# Matching a set film height for ZrHfSe2S2 (single layer) by varying the biaxial strain in its plane

The film height of ZrHfSe2S2 (single layer) is calculated at several values of biaxial strain in its plane with PBE in VASP, until it reaches 3.19 Å to within 0.01 Å. Results can only be obtained for -1, 0, +1 and +2 %.

The initial calculation, at 0 %, returns 3.25 Å. The result exceeds the target, and a second point is needed to see which way to go. At +1 % the value is 3.22 Å. A linear estimate from the last two runs puts the target at roughly +2.0 %. The closest setting available is +2 %, and it gives 3.19 Å. This meets the target within the tolerance, so the search is complete after three runs.